This section searches 10 crystals that contain copper for one with a maximum atomic spin moment of 2.326 μB, to within 0.040 μB. Candidates are calculated one at a time with PBEsol in FLEUR. The crystal structures used here had been relaxed beforehand with PBE.

For each candidate, the density of states near the Fermi level is already known from earlier calculations. These values are listed below.

\begin{tabular}{lrr}
\hline
candidate & structure & DOS within 0.2 eV of the Fermi level (states/eV per atom) \\
\hline
Fe2Co3Cu3 & P-4m2 & 0.71 \\
CoCuPt2 & Pmmm & 0.92 \\
CoCu & WC type & 1.04 \\
MnCu & R-3m & 1.06 \\
Fe5Cu3 & I4/mmm & 0.86 \\
Co2Cu3O5 & R-3m & 1.29 \\
Co3Cu & I4/mmm & 1.30 \\
Co2Cu4PdPt & P4mm & 0.76 \\
Co5Cu & P-6m2 & 0.88 \\
MgCuO2 & R-3m & 1.39 \\
\hline
\end{tabular}

The choice was guided by a trend seen in earlier results for crystals that contain copper, namely that a higher density of states near the Fermi level mostly comes with a smaller maximum atomic spin moment.

Starting with MnCu, the calculated maximum atomic spin moment is 2.539 μB.

Since the result lies above the target, the next candidate should have a higher density of states near the Fermi level. This is Co2Cu3O5, with 1.29 states/eV per atom, and its calculation gives 2.338 μB.

This crystal therefore meets the target of 2.326 μB, and no further candidates need to be examined.